Find, among 10 crystals that contain tin, one with an effective hole mass of 0.983 mₑ within 0.020 mₑ. Each candidate is calculated in turn with rVV10 in VASP.

From earlier calculations, the candidates have the following values of band gap.

```
candidate      structure  band gap (eV)
Ge7SnSe7S             Pm           0.70
Ge4Sn4TeSe7           Pm           0.67
Ge4Sn2Pb2SeS7         Cm           0.96
BaSnO2            Cmc2_1           1.33
SnPbSeS           Pmc2_1           0.56
Ca2TiSnO6           P4mm           2.00
Ge2SnPbSe3S           Cm           0.73
Pt2Sn2Se5S3           Pm           0.40
GeSn3I8             R-3m           1.56
ZrSn3S8            P-3m1           0.88
```

For crystals that contain tin, earlier results show that those with a larger band gap mostly have a larger effective hole mass, so the choice follows band gap.

We start with BaSnO2: 0.583 mₑ.

The result is below the target, so we move to a larger band gap and take Ca2TiSnO6, at 2.00 eV. Result: 1.443 mₑ.

Linear estimate from the last two results: a band gap of about 1.64 eV. The closest remaining candidate is GeSn3I8, at 1.56 eV. It gives 0.846 mₑ.

After three runs, the search for 0.983 mₑ stops without a match. The results and the search rule require a band gap between 1.56 eV and 2.00 eV, and none of the remaining candidates lies in that interval. The nearest value found was 0.846 mₑ, for GeSn3I8.